### AlBN2 (Pmm2): finding the right pressure for a target effective hole mass

What pressure puts the effective hole mass of AlBN2 (Pmm2) at 1.613 mₑ? Within 0.060 mₑ is good enough. We try settings one by one with rVV10 in the unnamed code. We can't pick any setting we like. We can run at 1.5, 3, 4.5 and 6 GPa, and only there.

We start at 1.5 GPa. That gives 1.721 mₑ.

The first run used the extreme setting. Its value came out too high. That leaves one direction. We try 3 GPa and get 1.437 mₑ. No setting hits the target. 1.613 mₑ falls between the results of 1.5 GPa and 3 GPa, which are neighbours. Both miss the tolerance. 1.5 GPa comes closest, at 1.721 mₑ. Drawing a line between them, we would hit the target near 2.1 GPa.